The question was at which strain along [010] under uniaxial stress the volume per atom of LaZn2Pt3 (Cmmm) reaches 18.545 Å³, to within 0.005 Å³. I've tried to answer it with PET-OMat-S calculations in UPET. We can run at -0.8, 0, +0.8 and +1.6 %, but not at anything in between or beyond those.

At 0 %, the starting point, the result was 18.511 Å³. Because stretching a crystal usually gives it more volume, a value that is too low tells you which side of the range to search. I therefore went to +1.6 % and got 18.578 Å³.

A straight line through the last two runs reaches the target at about +0.81 %. The nearest available setting is +0.8 %, which gave 18.543 Å³. That falls within the tolerance, so no further runs were needed.